The task is to find the pressure at which the change in volume per atom of TiAl2PbO6 (I-42m) reaches −7.66 %, within 0.30 %. Calculations with PBE in VASP answer this. Calculations are available only at 5, 10, 15 and 20 GPa.

A first calculation at 5 GPa yields −2.99 %.

A value that is too high came from the first run. That run used a setting at the end of the range. The remaining candidates all lie on one side. 15 GPa comes next. The result is −7.59 %. The tolerance is met. The search took two runs in total.